Target: a mean nearest-neighbour distance of 2.7603 Å for PtTe (NiAs type), within 0.0020 Å. Calculations with r2SCAN in VASP search over thickness of a film with (10-10) faces. The search is limited to runs at 3.7, 7.3, 11 and 14.6 Å.

At 3.7 Å, the result is 2.7455 Å. The first run sat at the edge of the settings and fell short. Only one side is left to try. 11 Å comes next and yields 2.7748 Å. The target lies between the results at 3.7 Å and 11 Å, so 7.3 Å is next. It gives 2.7595 Å. That meets the target of 2.7603 Å within tolerance. The search stops here, after three runs.